Among 10 crystals that contain ruthenium, we want one whose density of states near the Fermi level comes to 0.95 states/eV per atom, within 0.03 states/eV per atom. Calculations run one candidate at a time with r2SCAN in VASP.

Below is the mean atomic mass for all candidates, known before the search starts.

```
candidate    structure  mean atomic mass (u)
CoRuSiGe        Pmn2_1                 65.18
NiCu3Ru           I4mm                 70.08
Ni2Ir3RuSi3       P3m1                 97.71
RuW             P4/mmm                142.45
KLaRu2O6         I-42m                 47.61
Ni2Ru2SiGe3         Pm                 70.69
RuBiO3             R3m                 71.61
Ni3Pd2PtRu2       Pmm2                 98.27
TaAl2Ru          I-4m2                 84.00
Al4Ni3Ru        P4/mmm                 48.13
```

Earlier results for crystals that contain ruthenium show that those with a higher mean atomic mass mostly have a higher density of states near the Fermi level, which helps choose where to look next.

First up is TaAl2Ru, with a density of states near the Fermi level of 0.41 states/eV per atom. Too low a value calls for a higher mean atomic mass. The candidate RuW, with 142.45 u, is calculated next and gives 0.94 states/eV per atom. That matches the target of 0.95 states/eV per atom, and the search ends after two runs.